Which biaxial strain in the (001) plane puts the volume per atom of BAs (zinc blende) at 14.035 Å³, within 0.020 Å³? Calculations with PET-OMAD-S in UPET settle it. Runs are only available at 0, +0.75, +1.5 and +2.25 %.

First run at +0.75 %, result 13.768 Å³. The value is too low, and since stretching a crystal usually gives it more volume, the next run uses +1.5 %. It gives 13.902 Å³. The last two runs, joined by a straight line, put the target near +2.24 %. The closest available, +2.25 %, gives 14.034 Å³. That is within the tolerance, so the search stops here.